Which of 10 crystals that contain gallium has a band gap of 3.57 eV within 0.10 eV? The band gap is calculated with r2SCAN in GPAW, one candidate at a time. All crystal structures were relaxed beforehand with PBEsol.

The table gives the known mean atomic mass of each candidate.

| candidate | structure | mean atomic mass (u) |
|---|---|---|
| Y3Ga2InN6 | Cm | 50 |
| GaAlN2 | Pmn2_1 | 31 |
| AlGa3SbAs2P | Pm | 67 |
| TaNbGa6 | C2/m | 87 |
| Zn2GaInNi4 | Pmmm | 69 |
| YGaO3 | R-3c | 41 |
| Sr3Ga3SiGe2H3 | R3 | 54 |
| Al2Ga4PN5 | P1 | 36 |
| AlGaInAs3 | Cm | 73 |
| TaGaC2 | P6_3mc | 69 |

Since earlier results for crystals that contain gallium show that a higher mean atomic mass mostly goes with a smaller band gap, the choice follows this trend.

The first candidate, Y3Ga2InN6, gives 1.74 eV. The value falls short of the target, so GaAlN2, with a lower mean atomic mass of 31 u, comes next and gives 3.59 eV. It is thus the crystal sought, identified after two runs.